### Matching a target band gap among crystals of space group Pmm2 that contain sulfur

Target: a band gap of 1.0 eV, within 0.1 eV. Candidates: 11 crystals of space group Pmm2 that contain sulfur. Method: HSE06 in VASP, one calculation per candidate. Before these calculations, the crystal structures were relaxed with r2SCAN.

Here is the mean atomic mass of every candidate, which is known beforehand.

```
candidate,mean atomic mass (u)
HgSnTeS,120
ZnPbSeS,96
HgPbTeS,142
CdHgTeS,118
MgPbSeS,86
MgCdSeS,62
MgSnSeS,64
Cu3SbS4,55
BeCdSeS,58
Mg3ZnSeS3,39
NaAlTeS,52
```

The choice is guided by a trend seen earlier for crystals of space group Pmm2 that contain sulfur: those with a higher mean atomic mass tend to have a smaller band gap.

We start with Mg3ZnSeS3. Its band gap comes out at 3.7 eV. Above target. Next is CdHgTeS, chosen for its higher mean atomic mass (118 u), and it gives 0.6 eV. The result is below the target. Moving to a lower mean atomic mass, we try ZnPbSeS (96 u), which gives 1.0 eV. This crystal fits the target, and the search ends here.